We ask at which biaxial strain in the (11-20) plane the density of Cd2TeSe (P3m1) reaches 6.079 g/cm³, within 0.004 g/cm³, and answer this with calculations using LDA in GPAW 26.7.0. Only the settings -1.5, -1, -0.5 and 0 % enter the calculations, so the answer must come from among them.

At 0 %, the first calculation yields 6.026 g/cm³. The value so far is too low. Since stretching a crystal usually lowers its density, the search moves to −0.5 %, which gives 6.053 g/cm³. Drawing a straight line through the two latest results puts the target near −0.98 %. At −1 %, the closest setting on offer, the result is 6.080 g/cm³. This meets the target of 6.079 g/cm³ within the tolerance, so no further runs are needed.

All of these runs appear in the following table, in the order in which they were carried out.

```
strain (%)  density (g/cm³)
0                     6.026
−0.5                  6.053
−1                    6.080
```